At what biaxial strain in its plane does NbSe2 (single layer) have a maximum zone-centre phonon frequency without LO shift of 312.21 cm⁻¹, within 2.00 cm⁻¹? PBEsol runs in VASP are used to find out. Runs are possible only at -2.4, -1.2, 0, +1.2 and +2.4 %.

The first run, at +2.4 %, gives 277.39 cm⁻¹. Already at an end of the range, the first run gave a value that is too low. That leaves settings on one side only. Next is +1.2 %, which gives 286.34 cm⁻¹. A straight line through the last two runs reaches the target near −2.3 %. The nearest available setting is −2.4 %, which gives 310.84 cm⁻¹. This lies within the tolerance. Done in three runs.